The question is at which biaxial strain in the (110) plane the Fermi velocity of Pd (fcc) reaches 3.05 ×10⁵ m/s, within 0.02 ×10⁵ m/s. Calculations with PBE in Quantum ESPRESSO answer it. The only settings that can be computed are -3, -2, -1 and 0 %.

The first run is at 0 %. It gives 2.73 ×10⁵ m/s.

The first run was made at a setting at one end of the range, and its value was too low, so only settings on one side remain. The next run therefore uses -1 %, which gives 2.77 ×10⁵ m/s.

The last step moved toward the target but fell short. So the next setting is -2 %, further along. The result is 2.88 ×10⁵ m/s.

By a linear estimate, the target lies at about -3.5 %. We take the nearest available setting, -3 %. The result is 3.04 ×10⁵ m/s.

This is within the tolerance of the target. The search stops here.